For 9 crystals of space group C2, the task is to find one whose effective electron mass equals 0.323 mₑ within 0.010 mₑ, by calculating the effective electron mass of single candidates in SIESTA 5.4.2 with PBE+D3. For each candidate, the band gap has been obtained in earlier calculations. These values are listed here.

```
candidate     band gap (eV)
Mg2Cd3HgTe6             1.1
Mg2CdHg3Te6             0.7
Cs3RbGa4S8              3.1
Ga3In2P5                1.2
Ga3In2N5                0.6
Li4Cd2SiGeO8            2.6
Si2SnS6                 1.2
ZnBeGe2As2P2            0.7
CsRb3Ga4S8              3.0
```

Among crystals of space group C2, a larger band gap has mostly been found together with a larger effective electron mass in earlier results, and the search is guided accordingly. Starting with Mg2Cd3HgTe6, a value of 0.095 mₑ was obtained. Being below the target, the result points to a larger band gap. For CsRb3Ga4S8 (band gap 3.0 eV), the calculation gave 0.317 mₑ. With this result inside the tolerance, the search among the crystals was concluded after two runs.